# Finding the strain along [010] under uniaxial stress that gives TaNbW2Mo2 (Amm2) the right density

This search looks for the strain along [010] under uniaxial stress that brings the density of TaNbW2Mo2 (Amm2) to 14.26 g/cm³, to within 0.01 g/cm³, using PET-OMAD-S in UPET. Because runs can only be performed at -2, -1, 0, +1 and +2 %, the question comes down to choosing among these settings.

The search begins at -2 %, where the result is 14.39 g/cm³. So far the result is too high. Physics offers a guide here: stretching a crystal usually lowers its density. Following that hint, the next run uses 0 % and yields 14.30 g/cm³. A linear estimate from the last two runs points to roughly +0.9 %, so the next run uses the nearest available setting, +1 %, and yields 14.26 g/cm³. The result sits close enough to the target to count as a hit, and the search finishes after three runs.